Search for the pressure that yields a specified band gap in AlGaIn2AsP3 (Pmm2)

The aim is to identify the pressure for which the band gap of AlGaIn2AsP3 (Pmm2) equals 0.905 eV to within 0.010 eV. This is addressed by calculations with Quantum ESPRESSO at the PBE+D3 level. All calculations were performed on structures previously relaxed with PBE. The set of settings for which runs are possible is limited to 0, 1, 2 and 3 GPa.

At 0 GPa, a value of 0.812 eV is obtained.

A value that was too low was obtained at the extreme setting used first, so that only one side of the range was left to be searched. The calculation with 2 GPa gave 0.984 eV.

A straight line through the last two results reaches the target at about 1.1 GPa. The nearest available setting, 1 GPa, gives 0.901 eV.

The target value, 0.905 eV, is thus reached within the tolerance, and the search was stopped.